Searching among crystals of space group P2_1 for a given longitudinal speed of sound

The search looks among 9 crystals of space group P2_1 for one with a longitudinal speed of sound of 3.6 km/s, to within 0.1 km/s. Candidates are calculated one after the other with MACE-MPA-0 in MACE 0.3.16. For each candidate, the mean atomic mass is already known:

| candidate | mean atomic mass (u) |
|---|---|
| Ge4SnC | 70.21 |
| TiNbNO3 | 33.80 |
| ScTaO4 | 48.32 |
| GaFe2P | 53.10 |
| Mg2AlInP2O10 | 25.77 |
| HfNbNO3 | 55.57 |
| CoPtSi2 | 77.55 |
| Pd2TeSe3 | 96.23 |
| ZrNbNO3 | 41.02 |

In earlier results for crystals of space group P2_1, mean atomic mass and longitudinal speed of sound have mostly moved in opposite directions, a higher mean atomic mass going with a lower longitudinal speed of sound. This helps decide which candidate to try.

1. For the first candidate, Ge4SnC, the result is 4.2 km/s.
2. Too high, so CoPtSi2 is tried next, with a higher mean atomic mass of 77.55 u. Its result is 5.1 km/s.
3. With CoPtSi2, the value moved the wrong way despite the rule of thumb, showing that the mean atomic mass alone does not decide the outcome. The search continues from here. To bring the value down, a crystal with a higher mean atomic mass is chosen: Pd2TeSe3, at 96.23 u. It gives 3.5 km/s.

This is the crystal the search was looking for, found after three runs.